**Electronic permittivity among crystals that contain oxygen**

Target: an electronic permittivity of 4.646, within 0.200. Candidates: 14 crystals that contain oxygen. Method: PBE in VASP 6.6.1, one calculation at a time. Earlier calculations give the band gap of each candidate:

```
candidate   structure  band gap (eV)
Ce3HfO8         Pm-3m            1.8
Y2O3             R-3c            4.5
BPO4              I-4            7.3
Ca2SiO4        I4/mmm            4.4
SiO2         I4_1/amd            5.8
SnSiO4            I-4            3.2
Li8Te3O         Pm-3m            1.5
SnO2              R32            2.0
Zr2TiPb3O9       P3m1            2.9
MgIn4CdO8       F-43m            1.3
Y2Zr2O7         Fd-3m            2.9
LiTiSnSbO6         R3            1.7
Ba2SnO4          Pbam            2.0
YGaPbO4          I4mm            1.6
```

For crystals that contain oxygen, a larger band gap mostly goes with a lower electronic permittivity. We use this to pick the next candidate.

First candidate: YGaPbO4, giving 5.871.

The last result is too high. So a crystal with a larger band gap is next: Y2Zr2O7, with 2.9 eV. It gives 4.737.

That is close enough to 4.646. This crystal is the answer.